# Which of the crystals of space group Cm has the wanted formation energy

This search looks among 12 crystals of space group Cm for a formation energy of −3.6189 eV/atom, within 0.0500 eV/atom, calculating one candidate at a time with HSE06 in VASP.

For the candidates, earlier calculations provide the volume per atom listed here.

```
candidate,volume per atom (Å³)
Au2HgSiTe3S,28.747
Cd4TeSeS2,28.683
Cd4Te2SeS,31.103
Na2CdSnSe3S,29.737
Ag2HgSiTe3Se,30.280
Ge4Te3Se,26.540
LaY2Sc3O9,12.875
ZnIn2Se3S,26.785
AlGa3Te2S4,26.078
Cd4Te3Se,33.699
MgZn2Al3Sb3Te3,29.914
Mg5TeSe3S,20.900
```

Earlier results for crystals of space group Cm show that those with a larger volume per atom mostly have a higher formation energy, and this guides the choice.

First, Ag2HgSiTe3Se is calculated, giving −0.2401 eV/atom. LaY2Sc3O9 follows, as its volume per atom of 12.875 Å³ is smaller and the last result was too high. The result is −3.6290 eV/atom. At −3.6290 eV/atom, LaY2Sc3O9 meets the target. In total, two runs were made.